Which of the crystals of three elements has the wanted density?

The task is to find, among 13 crystals of three elements, a crystal whose density is 5.060 g/cm³, to within 0.200 g/cm³. Each candidate is calculated in turn with vdW-DF-cx in SIESTA 5.4.2.

The following table lists the candidates together with their mean atomic mass, which is already known.

```json
[
  {"candidate": "GaAlSb2 (Cm)", "mean atomic mass (u)": 85.06},
  {"candidate": "Ag6AuPd (P4/mmm)", "mean atomic mass (u)": 118.83},
  {"candidate": "Ca2GeO4 (I4/mmm)", "mean atomic mass (u)": 30.97},
  {"candidate": "GaInTe2 (I4/mcm)", "mean atomic mass (u)": 109.94},
  {"candidate": "InCuO2 (R3m)", "mean atomic mass (u)": 52.59},
  {"candidate": "Cd2HgS3 (I-4m2)", "mean atomic mass (u)": 86.93},
  {"candidate": "K2NaCl3 (I4/mmm)", "mean atomic mass (u)": 34.59},
  {"candidate": "ScSbO3 (R3m)", "mean atomic mass (u)": 42.94},
  {"candidate": "Cd6Se5S (P3m1)", "mean atomic mass (u)": 91.78},
  {"candidate": "TiPtSi (half-Heusler)", "mean atomic mass (u)": 90.34},
  {"candidate": "ZrHf3O8 (I-42m)", "mean atomic mass (u)": 62.89},
  {"candidate": "In2SbP (R3m)", "mean atomic mass (u)": 95.59},
  {"candidate": "SrAl2Se4 (Cccm)", "mean atomic mass (u)": 65.35}
]
```

In earlier results for crystals of three elements, the mean atomic mass and the density have mostly risen together, so that a higher mean atomic mass usually means a higher density. We follow this pattern when choosing the next candidate.

We begin with InCuO2. Its density comes out as 6.320 g/cm³. Too high. K2NaCl3, with a lower mean atomic mass of 34.59 u, comes next. It yields 1.994 g/cm³. A straight line through the last two results puts the target at a mean atomic mass of about 47.35 u. Of the remaining candidates, ScSbO3 comes nearest, with 42.94 u, and gives 4.920 g/cm³. This crystal therefore meets the target, and the search stops after three runs.